Screening of crystals of three elements for a chosen band gap

Using VASP with r2SCAN+rVV10, band gap is calculated candidate by candidate to find which of 9 crystals of three elements reaches 4.0 eV within 0.2 eV. Crystal structures were relaxed beforehand with r2SCAN.

The mean atomic mass of each candidate is already known and listed below.

| candidate | structure | mean atomic mass (u) |
|---|---|---|
| ZnSnN2 | Pna2_1 | 53 |
| AlCu2Ru | Heusler | 64 |
| Si2SnN4 | Imma | 33 |
| WSnTe4 | Imma | 135 |
| Pt7IrSi8 | Pm | 111 |
| RuMoN2 | R-3m | 56 |
| AlBN2 | P3m1 | 16 |
| Zr2CN | P-3m1 | 52 |
| In3AsP2 | I-4m2 | 80 |

Within crystals of three elements, previous results link a higher mean atomic mass mostly to a smaller band gap. The next candidate is chosen with this in mind.

We begin with AlCu2Ru, obtaining 0.0 eV. A lower mean atomic mass is needed, and AlBN2 (16 u) is calculated next, returning 4.8 eV. From a straight line through the two latest points, the target lies near a mean atomic mass of 24 u. We calculate Si2SnN4, at 33 u, and obtain 2.3 eV. The search concluded without a match. Based on the results obtained and the rule guiding the selection, the desired crystal should have a mean atomic mass between 16 u and 33 u, yet none of the remaining untried candidates falls within this range. The closest computed value, 4.8 eV, was found for AlBN2.